Question: what biaxial strain in the (0001) plane gives ReWMo2S8 (P3m1) an in-plane stress of 0.955 GPa, within 0.200 GPa? The runs below use PBE+D3(BJ) as implemented in GPAW. Runs are available at -1, -0.5, +0.5 and +1 % and at no other settings.

The first run, at -0.5 %, gives -0.987 GPa.

So far the result is too low. Because more stretching needs more tensile stress, the next run used +0.5 %. It gives 0.941 GPa.

The value is close enough to 0.955 GPa, so I end the search after two runs.